## Finding the share of As replaced by P that gives LiZnAs (half-Heusler) a target lattice parameter a

The aim was a lattice parameter a of 5.858 Å for LiZnAs (half-Heusler), to within 0.010 Å, by adjusting the share of As replaced by P. The calculations used r2SCAN in the unnamed code. No settings other than 0, 25, 50, 75 and 100 % can be used for the runs.

At 100 %, the calculation gives 5.705 Å. An extreme setting was used first, and the value it produced is too low. The remaining options are all on one side, so the next run is at 75 %, with the result 5.755 Å. Drawing a straight line through the two most recent points puts the target near 23 %, so the next run is at 25 %, the closest setting available, and it yields 5.855 Å. This agrees with 5.858 Å within the tolerance, so no further runs are needed.